For Mg4Se3S (P-6m2), the thickness of a film with (11-20) faces is sought that brings the ionisation energy to 5.723 eV, within 0.020 eV, using LDA calculations in VASP 6.6.1. All calculations use structures previously relaxed with r2SCAN. Only the settings 4.5, 6.7, 8.9 and 11.1 Å can be computed.

Run one, at 4.5 Å: 6.081 eV.

Starting from an end of the range gave a value that was too high. All remaining settings lie on one side, and 6.7 Å is next. The result is 5.724 eV.

The value falls within the tolerance, and no further runs are needed.